### Finding the strain along [111] under uniaxial stress that sets the mean nearest-neighbour distance of In2O3 (Ia-3)

This search looks for the strain along [111] under uniaxial stress at which the mean nearest-neighbour distance of In2O3 (Ia-3) comes to 2.134 Å, within 0.001 Å. Each run uses PBEsol in GPAW 26.7.0. Only the values -2.25, -1.5, -0.75 and 0 % can be sampled in the calculations.

At 0 %, the first run gives 2.141 Å. The value so far is too high. We know that stretching a crystal usually moves its atoms apart. The next run therefore used −0.75 %. It gave 2.137 Å. A linear estimate from the last two runs puts the target near −1.31 %. The closest setting is −1.5 %. It gives 2.134 Å. This result lies close enough to the target of 2.134 Å. The search stops after three runs.